Calculations with Vashishta (LAMMPS) are used to find the biaxial strain in the (001) plane that brings the volume per atom of SiO2 (P1) to 16.825 Å³, within 0.020 Å³. Calculations are available only at the following settings: -1, -0.5, 0, +0.5 and +1 %.

Starting at 0 %, the calculation returns 16.896 Å³.

The result so far is too high. Given that stretching a crystal usually gives it more volume, -0.5 % is chosen next and yields 16.777 Å³.

No setting meets the tolerance. The target of 16.825 Å³ lies between the results for -0.5 % and 0 %, which are neighbouring settings, but neither result is close enough. The closest is -0.5 %, at 16.777 Å³. Linear interpolation between the two places the target at about -0.30 %.